# Search over share of Zn replaced by Cd for a target mean nearest-neighbour distance in BaZnSeO (Pm)

The question for this part of the work was at what share of Zn replaced by Cd the mean nearest-neighbour distance of BaZnSeO (Pm) comes to 2.4377 Å, within 0.0090 Å. We answered it with PBE calculations in the unnamed plane-wave code. The calculations could only be carried out at 0, 25, 50, 75 and 100 %, so the answer has to be read from these settings.

We began at 0 % and obtained 2.2702 Å. After the first run, made at an extreme of the range, came out too low, the direction of the search was fixed, and the following run at 25 % produced 2.3146 Å.

Following a straight line through the previous two results, we expected to meet the target at about 94 %. The closest available setting, 100 %, gave 2.4432 Å. That is close enough to the target of 2.4377 Å, and no further runs were needed.